# Worked exercise: setting the volume per atom of BN (wurtzite) through the biaxial strain in the (10-10) plane

For BN (wurtzite), the question was which biaxial strain in the (10-10) plane would bring the volume per atom to 6.04 Å³, within 0.01 Å³. Runs with PBEsol in Quantum ESPRESSO were made to settle it. Calculations were limited to the settings 0, +0.5, +1 and +1.5 %.

Starting at +1 %, we found 5.99 Å³.
At this stage the value was too low. It is known that stretching a crystal usually gives it more volume. The search therefore continued with +1.5 %, and the result was 6.04 Å³.
This fell within the tolerance, so the search was complete after two runs.